The question considered here is which biaxial strain in the (001) plane brings the volume per atom of ZrPt3Si3Ge (Pm) to 15.577 Å³, to within 0.020 Å³. It is answered by calculations in VASP with PBEsol. Runs were possible at -2, -1, 0, +1 and +2 % only, and the discussion below is confined to these settings.

A first run is made at +1 %, yielding 15.883 Å³. At −1 %, the calculation gives 15.678 Å³. This setting was selected because the preceding value was too high and because stretching a crystal usually gives it more volume. A straight line through the last two results reaches the target at about −2.0 %. The nearest available setting is −2 %, which gives 15.578 Å³. The result agrees with the target of 15.577 Å³ to within the tolerance, so no further runs are required.

For reference, the following table lists every run in the sequence in which it was performed.

```
strain (%),volume per atom (Å³)
1,15.883
-1,15.678
-2,15.578
```